Calculations with PBEsol in VASP are used to find the share of Si replaced by Sn at which Si3Ge3N8 (P-6) attains a density of 4.88 g/cm³, to within 0.07 g/cm³. Calculations are available only at the settings 0, 33.3, 66.7 and 100 %.

A first calculation at 0 % yields 4.32 g/cm³. The value from the first run, made at the end of the available range, is too low. The search accordingly moves to the settings that remain on one side, beginning with 66.7 %, which gives 5.35 g/cm³.

A linear estimate from the last two results places the target near 36 %. The closest setting available, 33.3 %, yields 4.84 g/cm³. This value lies within the tolerance of the target, so the search stops here.